## Determination of the biaxial strain in the (001) plane giving a set mean nearest-neighbour distance for TiPtSi (half-Heusler)

Question: at which biaxial strain in the (001) plane does the mean nearest-neighbour distance of TiPtSi (half-Heusler) reach 2.566 Å, within 0.001 Å? Answered by calculations with revPBE in SIESTA. Given: calculations can be carried out at -2.4, -1.6, -0.8 and 0 % and at no intermediate or further setting.

Starting at 0 %: 2.568 Å.

Result so far: too high. Known relation: stretching a crystal usually moves its atoms apart. Next setting accordingly: -1.6 %. Value: 2.558 Å.

Bracket: -1.6 % to 0 %. Run inside it, at -0.8 %: 2.562 Å.

Between -0.8 % and 0 % there is no further setting, and the target of 2.566 Å lies between their results. Neither result is within the tolerance. The best available is 0 %, which gives 2.568 Å. Interpolating linearly gives an estimate of about -0.27 % for the target.